Tuning the density of NaLiTa2O6 (R32) by strain along [1-100] under uniaxial stress

Using the unnamed code with PBE, we change the strain along [1-100] under uniaxial stress for NaLiTa2O6 (R32) until its density lies within 0.01 g/cm³ of 6.78 g/cm³. Calculations are limited to the settings 0, +1.5, +3 and +4.5 %.

The run at 0 % comes first and returns 7.00 g/cm³. So far the result is too high, and stretching a crystal usually lowers its density. The search therefore moves to +3 % and obtains 6.87 g/cm³. A straight line through the last two runs reaches the target near +5.1 %. The nearest available setting is +4.5 %, which gives 6.79 g/cm³. That meets the target 6.78 g/cm³ within the tolerance. Search complete after three runs.

All runs described above appear below in the order in which they were carried out.

| strain (%) | density (g/cm³) |
|---|---|
| 0 | 7.00 |
| 3 | 6.87 |
| 4.5 | 6.79 |